Screening crystals that contain zinc for a wanted band gap

We want to find, among 12 crystals that contain zinc, one with a band gap of 1.4 eV (within 0.1 eV). Each candidate is calculated in turn using PBE+U in VASP 6.6.1. The atomic positions and cell shapes were taken from a prior PBEsol relaxation. As a guide, the mean atomic mass of all candidates is listed here.

```
candidate            mean atomic mass (u)
Zn5Hg2TeS6 (R3m)                     74.9
CdZnS2 (P3m1)                        60.5
TiZnO3 (R-3)                         32.2
ZnBe3Se2S2 (R3m)                     39.3
TiZn3NiSiO8 (R3m)                    32.8
ZnCdTe2 (P3m1)                      108.2
MgZnTe2 (P3m1)                       86.2
ZnCoPb2Se4 (P4/mmm)                 106.8
ZnCdO2 (Pmn2_1)                      52.4
ZnGeO3 (R-3)                         37.2
MgZn2O3 (Imm2)                       33.8
ZnO (wurtzite)                       40.7
```

Earlier results for crystals that contain zinc suggest that a higher mean atomic mass usually goes with a smaller band gap, and we use that to guide the choice. I started with TiZn3NiSiO8, whose band gap comes out as 3.1 eV. Since the result is too high, I moved to a crystal with a higher mean atomic mass, namely Zn5Hg2TeS6 (74.9 u), which gives 0.0 eV. Fitting a straight line to the last two results suggests a mean atomic mass of about 55.9 u. Among the remaining candidates, ZnCdO2 (52.4 u) is nearest, and it gives 0.4 eV. Since the result is too low, I moved to a crystal with a lower mean atomic mass, namely MgZn2O3 (33.8 u), which gives 2.0 eV. A linear estimate based on the last two results points to a mean atomic mass of around 40.8 u. I took ZnO, whose mean atomic mass of 40.7 u is closest, and got 1.4 eV. That is within tolerance, so this crystal is the answer to the search.